At what pressure does the density of La2MnAlO6 (P4/mmm) reach 7.175 g/cm³, within 0.020 g/cm³? Calculations with PBEsol in VASP 6.6.1 answer the question. Runs were possible at a fixed set of values, namely 0, 2.5, 5 and 10 GPa.

At 0 GPa, the first calculation yields 6.848 g/cm³. A known effect guides the next step: pressure raises the density. The value so far is too low. So the search moves to 2.5 GPa. That run gives 6.931 g/cm³.

Following a straight line through the last two points leads to about 9.8 GPa. The nearest setting on offer is 10 GPa, and it yields 7.172 g/cm³. This result is close enough to the target of 7.175 g/cm³. The search is over after three runs.